Identifying, among crystals of three elements, a crystal with the required bulk modulus

There are 11 crystals of three elements to choose from, and the aim is a bulk modulus of 45 GPa, within 6 GPa. Each candidate's bulk modulus is computed separately at the r2SCAN level in the unnamed plane-wave code.

For each candidate the shortest interatomic distance has been computed before, and the results are set out here.

| candidate | structure | shortest distance (Å) |
|---|---|---|
| PbTiO3 | cubic perovskite | 1.968 |
| PbZrO3 | Amm2 | 2.016 |
| LiNbO3 | R-3c | 1.962 |
| CsPbCl3 | cubic perovskite | 2.837 |
| BaTiO3 | R3m | 1.872 |
| CsPbI3 | cubic perovskite | 3.167 |
| CsSrF3 | cubic perovskite | 2.382 |
| CuInS2 | chalcopyrite | 2.311 |
| BaZrO3 | cubic perovskite | 2.102 |
| BaSnO3 | cubic perovskite | 2.066 |
| BaTiO3 | Amm2 | 1.853 |

Among crystals of three elements, a larger shortest interatomic distance has generally gone together with a lower bulk modulus in earlier results. The search makes use of this. The first candidate is PbTiO3, whose bulk modulus comes out at 193 GPa. As the result exceeds the target, the next candidate should have a larger shortest interatomic distance. CsPbI3, with 3.167 Å, yields 17 GPa. A linear estimate places the target at a shortest interatomic distance of about 2.976 Å, and the remaining candidate nearest to it is CsPbCl3, whose shortest interatomic distance is 2.837 Å. Its result is 25 GPa. On a linear estimate from the last two results, the target corresponds to a shortest interatomic distance of roughly 2.012 Å. The closest remaining candidate is PbZrO3, at 2.016 Å, which yields 132 GPa. The next candidate, CsSrF3, has a larger shortest interatomic distance, namely 2.382 Å, since the last result was too high. Its value is 45 GPa. As the value lies within the tolerance of the target, this crystal is the one sought, found after five runs.